Find one of 10 films with (11-20) faces whose electron affinity is 3.6 eV, within 0.1 eV. You compute the candidates one after another using revPBE+D3(BJ) in CP2K. All calculations use geometries relaxed beforehand with PBEsol.

We start from known values. The next table gives the band gap of each candidate from earlier work.

```json
[
  {"candidate": "AlGa2In2P5(11-20)", "crystal structure": "R3m", "film": "4.0 Å", "band gap (eV)": 2.011},
  {"candidate": "ZnSiN2(11-20)", "crystal structure": "P3m1", "film": "9.1 Å", "band gap (eV)": 1.150},
  {"candidate": "AlCuTe2(11-20)", "crystal structure": "P3m1", "film": "8.5 Å", "band gap (eV)": 0.936},
  {"candidate": "Li2SnN2(11-20)", "crystal structure": "P-3m1", "film": "4.9 Å", "band gap (eV)": 0.492},
  {"candidate": "InGaZnO4(11-20)", "crystal structure": "R3m", "film": "8.3 Å", "band gap (eV)": 1.518},
  {"candidate": "GaAlAs2(11-20)", "crystal structure": "R3m", "film": "10.1 Å", "band gap (eV)": 0.797},
  {"candidate": "NaBiS2(11-20)", "crystal structure": "R-3m", "film": "4.0 Å", "band gap (eV)": 2.364},
  {"candidate": "MgO(11-20)", "crystal structure": "wurtzite", "film": "5.0 Å", "band gap (eV)": 2.731},
  {"candidate": "AlGaSbP(11-20)", "crystal structure": "R3m", "film": "8.2 Å", "band gap (eV)": 0.981},
  {"candidate": "GaIn3AsN3(11-20)", "crystal structure": "P3m1", "film": "5.4 Å", "band gap (eV)": 0.177}
]
```

Past results for films with (11-20) faces guide the search. In these crystals a larger band gap mostly means a smaller electron affinity.

AlCuTe2(11-20) comes first, with an electron affinity of 4.1 eV.

The result lies above the target. You move to a larger band gap and pick InGaZnO4(11-20) (1.518 eV), which yields 4.4 eV.

InGaZnO4(11-20) goes against the rule of thumb and takes the value further from the target. Clearly the band gap alone does not decide, and you carry on. Since the value exceeds the target, NaBiS2(11-20) comes next, with a larger band gap of 2.364 eV. It gives 2.4 eV.

From a linear estimate, the target sits at a band gap of about 1.856 eV. AlGa2In2P5(11-20), with 2.011 eV, is the nearest candidate left and gives 3.6 eV.

That matches the target of 3.6 eV, and the search ends after four runs.